The band gap of MgZnO2 (R3m) should come to 1.821 eV, within 0.005 eV. Runs with revPBE+D3 in SIESTA 5.4.2 search for the biaxial strain in the (0001) plane that gives it. We can run at -2.4, -1.2, 0, +1.2 and +2.4 % only.

First run at +2.4 %: 1.786 eV. The opening run took the outermost setting and fell short of the target. This leaves a single direction open. Moving to +1.2 % gives 1.823 eV. The result is within tolerance, which ends the search after two runs.